Which of 13 crystals that contain tantalum has a maximum atomic spin moment of 1.7 μB, to within 0.1 μB? I answer it with PBEsol in Quantum ESPRESSO 7.5, one candidate after another. From earlier calculations, the candidates have the following values of mean nearest-neighbour distance.

\begin{tabular}{lrr}
\hline
candidate & structure & mean nearest-neighbour distance (Å) \\
\hline
TaVSe5 & C2/m & 2.358 \\
TaMnSi & P-62m & 2.432 \\
TaVS4 & Cmmm & 2.338 \\
Ta2CoO6 & C2/m & 1.880 \\
TaCrCN & R3m & 2.081 \\
TaCoNiRu & F-43m & 2.574 \\
Ta2NbVO8 & Pm & 1.962 \\
Ti2Ta2NiRu5 & P4mm & 2.616 \\
Na2TaMn3O8 & R-3m & 2.013 \\
TaVSe2O2 & Cmmm & 2.163 \\
TaNbCr4C6 & Pmmm & 2.060 \\
KLaTaFeO6 & F-43m & 2.136 \\
Ta2FeCuO7 & C2 & 1.890 \\
\hline
\end{tabular}

Among crystals that contain tantalum, a larger mean nearest-neighbour distance mostly goes with a smaller maximum atomic spin moment, according to earlier results. That guides which candidate I try.

For TaVS4, the first candidate, the maximum atomic spin moment comes out at 0.4 μB. The value is too low. Next is TaCrCN, with a smaller mean nearest-neighbour distance of 2.081 Å, and it gives 1.8 μB. It falls within the tolerance, so this crystal is the one, found after two runs.